**LuScSi2O7 (C2): adjusting biaxial strain in the (100) plane to reach a chosen mean nearest-neighbour distance**

Goal: find the biaxial strain in the (100) plane at which the mean nearest-neighbour distance of LuScSi2O7 (C2) reaches 1.751 Å, within 0.001 Å. We run MACE-MPA-0 calculations in MACE. The only settings we can calculate are 0, +1.2, +2.4 and +3.6 %.

We start at 0 % and get 1.735 Å. So far the value is too low, and stretching a crystal usually moves its atoms apart. This points to +2.4 % as the next setting. It gives 1.745 Å. From the last two runs a straight line gives roughly +3.8 %. We take +3.6 % as the nearest setting. Result: 1.751 Å. The value is close enough to 1.751 Å, so the search closes after three runs.

Below, every run from this note appears in the order of execution.

| strain (%) | mean nearest-neighbour distance (Å) |
|---|---|
| 0 | 1.735 |
| 2.4 | 1.745 |
| 3.6 | 1.751 |